## Density of AlInSbN (P3m1) as a function of strain along [0001] under uniaxial stress, and where it meets the target

We want to know at which strain along [0001] under uniaxial stress the density of AlInSbN (P3m1) comes to 5.292 g/cm³, give or take 0.005 g/cm³. The calculations were done with r2SCAN+SOC in the unnamed plane-wave code. Keep in mind that we can run it at -2, -1, 0, +1 and +2 %, and at no other setting.

I started at 0 %, which gave 5.344 g/cm³. The value so far is too high. Since stretching a crystal usually lowers its density, the next setting belongs on the side that corrects this, so I tried +2 %, which gives 5.294 g/cm³. With 5.294 g/cm³ at +2 %, the target is met. In all, this took two runs.